Objective: a minimum direct gap of 0.93 eV ± 0.01 eV for W3MoTe8 (P-6m2), reached by adjusting the strain along [11-20] under uniaxial stress. Method: rev-vdW-DF2, run in VASP 6.6.1. Runs can only be made at the following settings: -2.4, -1.2, 0, +1.2 and +2.4 %.

The first run, at −2.4 %, gives 0.97 eV.

With −1.2 %, the next run gives 0.93 eV. This follows from the first run, which used the outermost setting and returned a value that was too high, so only one side of the range was left to search.

The search ends here, since the result is close enough to the target. Total: two runs.